Target: a mean nearest-neighbour distance of 2.6829 Å for Al5Cu (Pmmn), within 0.0010 Å. Variable: pressure. Method: PET-OMat-S in UPET 0.3.1. The available settings are limited to 0, 1.5, 3 and 4.5 GPa.

At 0 GPa the result is 2.6982 Å.

The last result was too high. Given that pressure usually brings the atoms closer together, 3 GPa is chosen next. It yields 2.6831 Å.

The result lies within tolerance. Total: two runs.